Density of Al10WMo (P312) as a function of pressure

We look for the pressure that gives Al10WMo (P312) a density of 5.06 g/cm³, to within 0.03 g/cm³. Each run is an r2SCAN calculation in VASP 6.6.1. For this search, the available settings are 0, 4, 8, 12 and 16 GPa. Values in between cannot be calculated.

The search begins at 4 GPa, with a result of 5.18 g/cm³. We know that pressure raises the density. The current value is too high. This points to 0 GPa as the next setting. The result is 5.04 g/cm³. It meets the tolerance. In total the search took two runs.